**Which biaxial strain in the (001) plane gives AlCu (P4/mmm) the minimum optical phonon frequency we want**

What biaxial strain in the (001) plane puts the minimum optical phonon frequency of AlCu (P4/mmm) at 195.30 cm⁻¹? Within 0.50 cm⁻¹ is good enough. We try settings one by one with MACE-MPA-0 in MACE. Runs are possible at 0, +0.75, +1.5 and +2.25 %. That's the full list.

The first run is at 0 %, and it gives 190.33 cm⁻¹. Too low at the extreme setting. So we can drop that end and look only the other way. +1.5 % is next. The result is 196.36 cm⁻¹. So the target lies between the results at 0 % and +1.5 %. We pick +0.75 %, which sits between them. It gives 193.73 cm⁻¹. So the search ends without a match. The target is 195.30 cm⁻¹. It sits between +0.75 % and +1.5 %. There is no setting between those two. The best we have is +1.5 %, which gives 196.36 cm⁻¹. A linear estimate puts the target at about +1.20 %.